To answer at which biaxial strain in the (0001) plane the density of WSe2 (P6_3/mmc) reaches 10.086 g/cm³ within 0.030 g/cm³, runs with PBE+D3(BJ) in VASP are carried out. Only the settings -3.6, -2.4, -1.2 and 0 % were available for the runs.

With -1.2 % as the first setting, the result is 9.708 g/cm³. It is known that stretching a crystal usually lowers its density. With the present value too low, the next run therefore uses -3.6 %, which yields 10.099 g/cm³. Since this result is close enough to the target of 10.086 g/cm³, the search ends. Exactly 10.086 g/cm³ would follow, by interpolation between the runs, at about -3.52 %.